Pressure needed for a given volume per atom in Sn2TeS (P4/mmm)

For Sn2TeS (P4/mmm), the aim is to locate the pressure at which the volume per atom equals 27.78 Å³ within 0.06 Å³. The runs below were done with PBEsol in CP2K. Calculations for this entry are available only at 0, 0.5, 1 and 2 GPa.

The first run, at 0.5 GPa, gives 28.55 Å³. The value so far is too high, and since pressure lowers the volume per atom, the next setting to try is 1 GPa, which gives 28.28 Å³. By a linear estimate from the last two runs, the target should lie near 1.93 GPa. Using the closest available setting, 2 GPa, gives 27.77 Å³. The value is close enough to the target of 27.78 Å³, which ends the search after three runs.